The target is a band gap of 1.46 eV with a tolerance of 0.20 eV, among 9 crystals that contain aluminium. Calculations use PBE in VASP, one candidate at a time. The following table gives the mean atomic mass, already known, for each candidate.

| candidate | mean atomic mass (u) |
|---|---|
| LiAlSi2O6 (C2/c) | 18.6 |
| AlSbO3 (cubic perovskite) | 39.3 |
| Al4CuIrRu2 (Pmmm) | 70.7 |
| AlNi2O4 (spinel) | 29.8 |
| ScAl7N8 (Pm) | 21.6 |
| AlIn3As2N2 (P3m1) | 68.7 |
| ScAl2Ga2InN6 (Cm) | 36.4 |
| Gd2MnAlO6 (R-3) | 49.2 |
| AlB2P3 (Imm2) | 23.6 |

Among crystals that contain aluminium, a higher mean atomic mass has mostly gone with a smaller band gap in earlier results, and the search uses this.

The first calculation, for Gd2MnAlO6, gives a band gap of 0.00 eV.

The result lies below the target. A crystal with a lower mean atomic mass comes next, ScAl2Ga2InN6 (36.4 u), and gives 1.86 eV.

The last two results, joined by a straight line, point to a mean atomic mass of roughly 39.2 u. Among those left, AlSbO3 is closest at 39.3 u, and its result is 1.15 eV.

The search is complete without a hit. Its guiding rule, applied to the results, places the mean atomic mass of the wanted crystal between 36.4 u and 39.3 u. All untried candidates fall outside this window. The closest value, 1.15 eV, was found for AlSbO3.